# Strain along [11-20] under uniaxial stress as a control on the density of AlInP2 (R3m)

The target is a density of 3.588 g/cm³ for AlInP2 (R3m), within 0.005 g/cm³. We calculate with SevenNet-l3i5 in SevenNet to locate the strain along [11-20] under uniaxial stress that gives it. Runs are available at -2.4, -1.2, 0, +1.2 and +2.4 % and at no other setting.

The first run, at -1.2 %, gives 3.621 g/cm³. With the value too high, the study turns to the side that the physics favours, because stretching a crystal usually lowers its density. It runs +1.2 % and obtains 3.574 g/cm³. The linear estimate from the last two runs points to about +0.5 %, so we run at 0 %, the closest available setting. It yields 3.597 g/cm³. The search ends without a suitable setting. The target of 3.588 g/cm³ lies between the results for 0 % and +1.2 %, which are neighbours, but neither falls within the tolerance. The closest is 0 %, with 3.597 g/cm³, and a straight line between the two results reaches the target at about +0.5 %.

The table that follows summarizes the runs above, ordered as we make them.

```
strain (%)  density (g/cm³)
-1.2                  3.621
1.2                   3.574
0                     3.597
```